Transverse strain of Ti (hcp) as a function of strain along [11-20] under uniaxial stress

MEAM calculations in LAMMPS locate the strain along [11-20] under uniaxial stress that gives Ti (hcp) a transverse strain of -0.31 %, within 0.03 %. The available runs cover -1, -0.5, +0.5 and +1 % and no settings in between.

The first run, at -1 %, gives 0.31 %. The current result is too high, and a crystal that is stretched in one direction usually shrinks across it. The search therefore tries -0.5 % next and obtains 0.15 %.

The linear estimate from the last two runs puts the target near +0.94 %. We run the closest setting, +1 %, and get -0.31 %. This meets the target: +1 % gives -0.31 %, after three runs.